### Choosing the biaxial strain in the (001) plane that gives SiGeO4 (Cmmm) a wanted minimum direct gap

The task is to find the biaxial strain in the (001) plane that gives SiGeO4 (Cmmm) a minimum direct gap of 2.776 eV. The result may differ from the target by 0.020 eV. Each run uses LDA in SIESTA. Runs can be carried out at -1, 0, +1 and +2 % and at no other settings.

The first run is at 0 %. It gives 2.927 eV.
This value is too high. One run does not show which way to go. A second run is therefore made at +2 %. It gives 2.654 eV.
The last two runs define a straight line. That line meets the target at about +1.1 %. The next run is at the nearest available setting, +1 %, and gives 2.784 eV.
The result falls inside the tolerance. The search is complete.